For InTl2I3 (Cmmm), the pressure is sought at which the lattice parameter c equals 3.9406 Å to within 0.0090 Å. The runs are done with PBEsol in VASP 6.6.1. The available settings are limited to 0, 1.5, 3 and 4.5 GPa.

The run at 1.5 GPa comes first and gives 4.0481 Å. It is known that pressure usually shortens the lattice parameters. The value so far being too high, 4.5 GPa was chosen next and gave 3.9397 Å. The value is close enough to the target, so no further run is needed. The search took two runs.